**Finding a suitable volume per atom among crystals that contain ruthenium**

One by one, 10 crystals that contain ruthenium are calculated with PBE+D3(BJ) in VASP, with the goal of finding a volume per atom of 24.11 Å³ within 0.50 Å³. Each candidate's mean atomic mass, known beforehand, appears in the table below.

```json
[
  {"candidate": "Ni2Ru3Si3Ge2", "structure": "Cmmm", "mean atomic mass (u)": 65.0},
  {"candidate": "Ru2Br3Cl3", "structure": "Pm", "mean atomic mass (u)": 68.5},
  {"candidate": "CuRuPCl", "structure": "Pmm2", "mean atomic mass (u)": 57.8},
  {"candidate": "RuS2", "structure": "CdI2 type", "mean atomic mass (u)": 55.1},
  {"candidate": "RuWO4", "structure": "P-6m2", "mean atomic mass (u)": 58.2},
  {"candidate": "RhRuBr6", "structure": "P-31m", "mean atomic mass (u)": 85.4},
  {"candidate": "Ru2TeSe3", "structure": "P3m1", "mean atomic mass (u)": 94.4},
  {"candidate": "RuS2", "structure": "Pnnm", "mean atomic mass (u)": 55.1},
  {"candidate": "RuS2", "structure": "P6_3/mmc", "mean atomic mass (u)": 55.1},
  {"candidate": "AlPd4RuI2", "structure": "I4/mmm", "mean atomic mass (u)": 100.9}
]
```

Within crystals that contain ruthenium, earlier results link a higher mean atomic mass to a larger volume per atom in most cases, which offers a guide for the search.

Starting with CuRuPCl, we obtain a volume per atom of 17.79 Å³.

That falls short of the target, which points to a higher mean atomic mass. The next candidate is RhRuBr6 (85.4 u), and it yields 26.70 Å³.

This is too high, so a crystal with a lower mean atomic mass is chosen next: Ru2Br3Cl3, with a mean atomic mass of 68.5 u. It gives 24.31 Å³.

Since this result falls within the tolerance, this is the crystal that was sought, found after three runs.